Target: a transverse strain of −0.155 % for BaTe (rock salt), give or take 0.030 %. The setting to find is the strain along [001] under uniaxial stress. Calculations are done with PET-OMat-S in UPET. The available settings are -2.4, -1.2, +1.2 and +2.4 %. There are no runs at any other setting.

Starting point: −1.2 %, which gives 0.151 %. Current value: too high. The physics says that a crystal that is stretched in one direction usually shrinks across it, so the next setting is +2.4 %, and it yields −0.280 %. A straight line through the last two runs reaches the target at about +1.4 %. The nearest available setting is +1.2 %, which gives −0.147 %. That is within the tolerance, so the search stops here.